# Target minimum direct gap search across crystals that contain aluminium

Which of 12 crystals that contain aluminium reaches a minimum direct gap of 4.2 eV, within 0.1 eV? We compute candidates one by one using PBE+D3 in SIESTA. For each candidate, the volume per atom is already known from earlier calculations. The table collects these values.

\begin{tabular}{lr}
\hline
candidate & volume per atom (Å³) \\
\hline
AlGa2InP4 (P3m1) & 22.130 \\
Al3InAs2P2 (R3m) & 23.483 \\
AlGa4N5 (I-4) & 11.458 \\
LaAlO3 (cubic perovskite) & 10.958 \\
Al2GaInP4 (R3m) & 22.127 \\
Lu2AlGaO6 (R3) & 10.910 \\
Al8Te3Se3S2 (Pm) & 27.200 \\
LaAlO3 (Imma) & 11.009 \\
AlP (zinc blende) & 20.798 \\
NaAlO2 (R-3m) & 9.504 \\
Al5SbAs4 (Cm) & 24.609 \\
Al5As3P2 (R3m) & 22.293 \\
\hline
\end{tabular}

For crystals that contain aluminium, earlier results link a larger volume per atom to a smaller minimum direct gap in most cases. That guides which candidate comes next.

Starting candidate AlGa2InP4. Result: 0.9 eV.

The result lies below the target. Next is NaAlO2, whose volume per atom is smaller (9.504 Å³), and it yields 5.0 eV.

We fit a straight line to the last two results and find a volume per atom of about 11.968 Å³. Among the rest, AlGa4N5 (11.458 Å³) is nearest. It gives 2.2 eV.

A straight line through the last two results puts the target at a volume per atom of about 10.062 Å³. Of the candidates left, Lu2AlGaO6 comes nearest (10.910 Å³) and gives 4.2 eV.

The result meets the target of 4.2 eV, so this crystal is the answer.